Finding the thickness of a hydrogen-capped film with (110) faces that gives C (diamond) a set minimum direct gap

At which thickness of a hydrogen-capped film with (110) faces does the minimum direct gap of C (diamond) come to 3.34 eV, within 0.02 eV? We find out with PBE0@PBE in GPAW 26.7.0. PBE provides the relaxed structures. The calculations here start from them. Our data set gives results at 5.1, 8.8, 12.6 and 16.4 Å only.

We begin with 5.1 Å. This gives 3.87 eV.

The first run used a setting at one end of the range and gave a value that is too high. Only settings on one side remain. The next run therefore uses 12.6 Å, which gives 3.40 eV.

The change helps, but too little. The next run goes further, to 16.4 Å, and yields 3.34 eV.

This is close enough. We end the search here.